A target effective hole mass among crystals that contain aluminium

We search 8 crystals that contain aluminium for an effective hole mass of 0.53 mₑ, within 0.07 mₑ. Candidates are calculated one by one with AM05 in SIESTA. All crystal structures had been relaxed with PBEsol before these calculations. Each candidate's band gap, taken from earlier calculations:

| candidate | band gap (eV) |
|---|---|
| LuAlGa2O6 (R3) | 3.114 |
| Al2Ga3InN6 (P31m) | 2.197 |
| AlGaO3 (C2/m) | 3.247 |
| Al2GaIn2As5 (R3m) | 0.307 |
| Al3Ga3As2P4 (Cm) | 1.413 |
| LaAlO3 (P-3m1) | 2.055 |
| ScAlInN3 (Imm2) | 1.818 |
| GaAl3N4 (C2/m) | 2.905 |

Earlier results on crystals that contain aluminium show band gap and effective hole mass rising together in most cases. So a larger band gap points to a larger effective hole mass.

Starting with Al3Ga3As2P4, we obtain 0.23 mₑ. The result falls short of the target, so a larger band gap is needed. ScAlInN3 has 1.818 eV and gives 0.50 mₑ. This crystal fits. No further candidate is needed.